Question: what share of Te replaced by Se gives Te (P3_121) a lattice parameter b of 4.0565 Å, within 0.0100 Å? Runs at several settings with LDA in the unnamed plane-wave code answer it. Only the following settings can be run: 0, 33.3, 66.7, 83.3 and 100 %.

We start at 83.3 % and obtain 4.0160 Å. That is lower than wanted, but from one run the direction is unclear. A run at 33.3 % gives 4.1446 Å. The linear estimate from the last two runs is about 68 %. The nearest setting that can be used is 66.7 %. It gives 4.0518 Å. Since this lies within the tolerance, the setting is accepted and the search ends.